**A target density among crystals that contain oxygen**

The aim is a density of 6.250 g/cm³ (within 0.100 g/cm³) among 11 crystals that contain oxygen. MACE-MPA-0 calculations in MACE 0.3.16 treat one candidate at a time.

Below, the candidates are listed with their known mean atomic mass.

| candidate | structure | mean atomic mass (u) |
|---|---|---|
| NbAlO4 | Cmmm | 30.6 |
| ZrNbGe2O8 | I-4m2 | 38.1 |
| Zn4S3O | P-43m | 46.7 |
| CaZrTa2O8 | C2 | 51.8 |
| Li2TaVO6 | P4/m | 34.2 |
| NaCa2Ta3O10 | P4/mmm | 50.4 |
| Ce2CoO4 | I4/mmm | 57.6 |
| Li2GaInO4 | P-6m2 | 32.8 |
| CdIrO3 | Cmcm | 70.5 |
| CaCuSO | Pmmm | 37.9 |
| La2TeO2 | I4/mmm | 87.5 |

The choice of candidates relies on a trend from earlier results for crystals that contain oxygen: a higher mean atomic mass mostly goes with a higher density. The first candidate, Li2TaVO6, gives a density of 5.222 g/cm³. A higher mean atomic mass is needed, and NaCa2Ta3O10 (50.4 u) is calculated next, returning 5.766 g/cm³. From a straight line through the two latest points, the target lies near a mean atomic mass of 64.8 u. We calculate CdIrO3, at 70.5 u, and obtain 9.980 g/cm³. The linear estimate for mean atomic mass is about 52.7 u. Of the remaining candidates, CaZrTa2O8 (51.8 u) is nearest and returns 7.089 g/cm³. Combining the completed calculations with the search criterion places the mean atomic mass of the sought crystal between 50.4 u and 51.8 u. None of the untested candidates lies within this window. Among the crystals computed so far, NaCa2Ta3O10 came closest, with 5.766 g/cm³.